### Searching among crystals that contain silicon for a particular minimum direct gap

Which of 10 crystals that contain silicon has a minimum direct gap of 1.5 eV, within 0.1 eV? I calculated the minimum direct gap with r2SCAN in the unnamed code, one candidate at a time.

Before choosing, it helps to look at the mean nearest-neighbour distance of the candidates, which earlier calculations have already supplied. The table below gathers them.

```
candidate,structure,mean nearest-neighbour distance (Å)
ZrPtSi,half-Heusler,2.6443
Zr3SiO8,P4/mmm,2.1405
SiGe,P6_3mc,2.3971
Cd2SiSnO6,R3,1.9167
HfSiC2,R3m,1.9662
Si5Ge3,P-43m,2.3784
Li2WSiO6,P4/m,1.9070
Si11C,R3,2.1631
Si3Ge11,R3m,2.4211
CdCu2SiS4,Pmn2_1,2.2306
```

To pick the next candidate, I leaned on a pattern seen in earlier results for crystals that contain silicon: where the mean nearest-neighbour distance is larger, the minimum direct gap is mostly smaller.

I began with SiGe and got 1.0 eV. The value is too low, so the next candidate has a smaller mean nearest-neighbour distance: CdCu2SiS4, at 2.2306 Å, giving 1.4 eV. This is the crystal I was looking for, and the search ends after two runs.